Which strain along [11-20] under uniaxial stress gives the target mean nearest-neighbour distance in Si8GeC (R3m)

For Si8GeC (R3m), the mean nearest-neighbour distance is to be brought to 2.1996 Å within 0.0010 Å by choosing the strain along [11-20] under uniaxial stress. Runs use PBEsol in VASP 6.6.1. The available settings are -4.5, -3, -1.5 and 0 %, and no others.

First run at -1.5 %: the result is 2.2088 Å. So far the result is too high. It is known that stretching a crystal usually moves its atoms apart. The search therefore moves to -3 %, which gives 2.1999 Å. That is within the tolerance, so the search ends here.